Mean nearest-neighbour distance of SiO2 (P6_3/mmc) as a function of biaxial strain in the (11-20) plane

For SiO2 (P6_3/mmc), the biaxial strain in the (11-20) plane is sought at which the mean nearest-neighbour distance equals 1.5929 Å to within 0.0009 Å. The runs are done with PET-OMAD-S in UPET. Runs are available only at -3, -2, -1 and 0 %.

A first calculation at 0 % yields 1.6100 Å.
So far the value was too high. The next setting, −1 %, lies on the side indicated by the fact that stretching a crystal usually moves its atoms apart. Its result was 1.6038 Å.
A straight line through the last two runs reaches the target at about −2.8 %. The nearest available setting, −3 %, gives 1.5930 Å.
The target of 1.5929 Å is met within the tolerance, and the search is complete.